This search looks for the pressure that brings the lattice parameter b of MnFeNi3Pd3 (Pmmm) to 3.691 Å (tolerance 0.002 Å). Calculations use PBEsol in the unnamed code. The available settings are limited to 0, 1.5, 3 and 4.5 GPa, and the answer must be sought among these.

At 4.5 GPa the first run comes out at 3.668 Å. With the value too low and knowing that pressure usually shortens the lattice parameters, we step over to 1.5 GPa. That run gives 3.685 Å. A straight line through the last two runs hits the target at about 0.4 GPa. The nearest available setting is 0 GPa, which gives 3.695 Å. No setting hits the target. 0 GPa and 1.5 GPa are neighbours and their results bracket 3.691 Å, yet both miss the tolerance. Best of the two is 0 GPa with 3.695 Å. Interpolating linearly, the target would be reached at about 0.6 GPa.